At which pressure does the mean nearest-neighbour distance of Ga2BiAs (P-4m2) reach 2.715 Å, within 0.001 Å? Calculations with r2SCAN in VASP answer this. Keep in mind that the crystal can be computed at 0, 0.5, 1, 1.5 and 2 GPa only.

At 0 GPa, the first calculation gives 2.725 Å. The value so far is too high. Since pressure usually brings the atoms closer together, the next setting to try is 0.5 GPa, which gives 2.720 Å. A straight line through the last two runs reaches the target at about 1.00 GPa. The nearest available setting is 1 GPa, which gives 2.715 Å. The search is therefore complete after three runs, with the result within the tolerance.